### Going through crystals of space group I-4 that contain selenium to match a volume per atom

The goal is to find, among 12 crystals of space group I-4 that contain selenium, one with a volume per atom of 33.44 Å³ to within 0.50 Å³. We compute the volume per atom candidate by candidate, using PET-OMat-S+D3(BJ) in UPET 0.3.1.

Here is the mean atomic mass of each candidate, which is already known:

```
candidate,mean atomic mass (u)
ZnAlInSe4,74.7
Hg5Te4Se,159.2
AlGaCu2Se4,67.5
CuAg2PSe4,78.3
ZnCu2GeSe4,72.6
ZnAl2Se4,62.2
Zn5Te4Se,91.6
Al2CdSe4,68.9
Cu2ZnSnSe4,78.4
ZrSnSe4,87.6
Cu2GePbSe4,90.4
Cd5Te4Se,115.1
```

So for crystals of space group I-4 that contain selenium, earlier results say the mean atomic mass and the volume per atom mostly rise together. A higher mean atomic mass tends to mean a larger volume per atom, and we pick on that basis.

The search opens with ZnAlInSe4, with a volume per atom of 24.96 Å³. Below the target. Next is Cd5Te4Se, whose mean atomic mass is higher at 115.1 u, giving 33.42 Å³. So the search is over, since this crystal is the one being looked for.